### Matching a required mean nearest-neighbour distance among crystals of space group I-43m

Among 9 crystals of space group I-43m, one with a mean nearest-neighbour distance of 2.72 Å, within 0.02 Å, is sought. Calculations use r2SCAN in VASP, one candidate per run.

The candidates, with their known mean atomic mass:

\begin{tabular}{lr}
\hline
candidate & mean atomic mass (u) \\
\hline
Na3NbS4 & 36.3 \\
GaIn3P4 & 67.3 \\
TaTl3O4 & 107.3 \\
Li3NbO4 & 22.2 \\
TaTl3Se4 & 138.7 \\
Na3SbSe4 & 63.3 \\
Na3AsSe4 & 57.5 \\
Na3VSe4 & 54.5 \\
TaTl3S4 & 115.3 \\
\hline
\end{tabular}

For crystals of space group I-43m, earlier results link a higher mean atomic mass to a larger mean nearest-neighbour distance in most cases. This trend guides which candidate comes next.

The first candidate is TaTl3S4, with a mean nearest-neighbour distance of 2.61 Å. The result is below target. Next is TaTl3Se4, with a higher mean atomic mass of 138.7 u, giving 2.72 Å. That meets the target within the tolerance. This crystal is the one sought, and the search ends here.